### A target ionisation energy among films with (11-20) faces

Task: find, among 13 films with (11-20) faces, a crystal whose ionisation energy is 4.627 eV (tolerance 0.100 eV). Method: PBE, program: CP2K 2026.2, one candidate per run. The structures used here are those relaxed with PBEsol. For each candidate, the band gap is already available from previous calculations:

| candidate | crystal structure | film | band gap (eV) |
|---|---|---|---|
| Si2GeSn(11-20) | R3m | 8.1 Å, H-capped | 1.129 |
| ScAlO3(11-20) | R3c | 7.6 Å | 3.724 |
| Pb2SeS(11-20) | R-3m | 4.2 Å | 1.652 |
| ScAl2InN4(11-20) | P3m1 | 6.6 Å | 1.567 |
| AlInS3(11-20) | R3c | 9.4 Å | 1.362 |
| GeSnTeS(11-20) | R3m | 4.1 Å | 1.045 |
| SiGe2C(11-20) | P3m1 | 3.5 Å | 0.448 |
| YAlN2(11-20) | P3m1 | 8.6 Å | 1.903 |
| MgScGaO4(11-20) | R3m | 6.6 Å | 3.251 |
| Cd2SnTeSe2(11-20) | P3m1 | 4.2 Å | 2.005 |
| Ge(11-20) | R-3 | 11.1 Å, H-capped | 0.314 |
| SrAs2O6(11-20) | P-31m | 4.9 Å | 3.061 |
| CaAl2Si2(11-20) | – | 8 Å, Ca at the surface | 0.458 |

The choice is guided by earlier results for films with (11-20) faces: in these, a larger band gap mostly comes with a higher ionisation energy.

1. For ScAl2InN4(11-20), the first candidate, the calculated ionisation energy is 4.822 eV.
2. The last result is too high, so the next candidate has a smaller band gap: AlInS3(11-20), with 1.362 eV. It gives 6.054 eV.
3. Against expectation, AlInS3(11-20) moved the result away from the target. The band gap alone does not determine the outcome. The search goes on. To lower the result, Ge(11-20) is taken next, with a smaller band gap of 0.314 eV. It gives 4.317 eV.
4. Linear estimate: band gap about 0.501 eV. Nearest remaining candidate: CaAl2Si2(11-20), 0.458 eV. Result: 4.077 eV.
5. CaAl2Si2(11-20) breaks the rule of thumb: its result is further from the target. Other factors than the band gap matter here. The search continues. To raise the result, Si2GeSn(11-20) is taken next, with a larger band gap of 1.129 eV. It gives 4.583 eV.

This is the crystal that was looked for. The search took five runs.